The task is to identify, among 13 films with (001) faces, one with an ionisation energy of 9.6 eV within 0.2 eV. Calculations with r2SCAN in the unnamed code are carried out for one candidate at a time.

For each candidate, the band gap has been determined in earlier calculations. These values are as follows.

| candidate | crystal structure | film | band gap (eV) |
|---|---|---|---|
| Li2HIO(001) | Pnma | 6.5 Å | 4.519 |
| MgSiO3(001) | C2/m | 11.1 Å | 3.397 |
| LiBr(001) | rock salt | 13.8 Å | 5.747 |
| InCl(001) | Cmcm | 6.8 Å | 2.313 |
| LaAs2(001) | P2_1/c | 10.2 Å | 0.450 |
| CO2(001) | P4_12_12 | 7.1 Å | 6.146 |
| CuWO4(001) | P2/c | 5.0 Å | 1.133 |
| PbSeO3(001) | P2_1/m | 12.8 Å | 3.857 |
| MoPbO4(001) | I4_1/a | 9.0 Å | 2.849 |
| PtSbAs(001) | P2_13 | 12.4 Å | 0.155 |
| RuS2(001) | Pa-3 | 8.4 Å | 1.075 |
| Sr3SiO(001) | Pnma | 10.6 Å | 0.293 |
| KNa2SbS4(001) | I-42m | 11.7 Å | 2.737 |

For films with (001) faces, a larger band gap has mostly been accompanied by a higher ionisation energy in earlier results. This relation is used to direct the search. The search started from PbSeO3(001), for which the calculated ionisation energy is 5.9 eV. Since the value falls short of the target, the next candidate was chosen with a larger band gap. This is CO2(001), at 6.146 eV, and the result was 9.5 eV. The result matches the target of 9.6 eV, so this is the crystal that was looked for.